### ZnCu2SnSe3S (Cm): biaxial strain in the (001) plane needed for a given density

At which biaxial strain in the (001) plane does ZnCu2SnSe3S (Cm) have a density of 5.65 g/cm³? Tolerance 0.01 g/cm³. Runs use PBEsol+D3(BJ) in VASP. The available settings are 0, +1, +2 and +3 %. Nothing in between can be run.

First run at +3 %: 5.60 g/cm³. So far the value is too low. We know that stretching a crystal usually lowers its density. That points to +1 %, which gives 5.65 g/cm³. Close enough to 5.65 g/cm³. Search done after two runs.